Target: maximum zone-centre phonon frequency without LO shift = 239.13 cm⁻¹ ± 20.00 cm⁻¹. Candidates: 13 crystals of three elements. Method: r2SCAN+D3(BJ)-ATM in the unnamed plane-wave code, one candidate per run. Known mean atomic mass of the candidates:

```
candidate         structure  mean atomic mass (u)
ZnCdO2                P-4m2                    52
La6MgAl              P4/mmm                   111
In3AsP2                Imm2                    80
ScInO3                  R3c                    42
Al2PN                   R3m                    25
BaZrO3     cubic perovskite                    55
Zn2CdTe3              I-4m2                   104
TaBiBr8                P2/m                   103
GaInSe2                 R3m                    86
Al2SbAs                P3m1                    63
MoTeSe                  R3m                   101
WMo3S8                   Cm                    61
Si3SnO8                Immm                    28
```

Rule from earlier results, limited to crystals of three elements: a higher mean atomic mass mostly goes with a lower maximum zone-centre phonon frequency without LO shift. This rule guides the choice.

La6MgAl is calculated first. Its maximum zone-centre phonon frequency without LO shift is 187.61 cm⁻¹. Since the value lies below the target, Zn2CdTe3 is chosen for its lower mean atomic mass of 104 u. It yields 186.67 cm⁻¹. The result for Zn2CdTe3 runs counter to the expected trend and moves away from the target, which shows that more than the mean atomic mass is involved. Further candidates are calculated. Since the value lies below the target, MoTeSe is chosen for its lower mean atomic mass of 101 u. It yields 322.94 cm⁻¹. The result exceeds the target. The next candidate has a higher mean atomic mass: TaBiBr8 (103 u), giving 250.92 cm⁻¹. This is the crystal sought. The search is complete after four runs.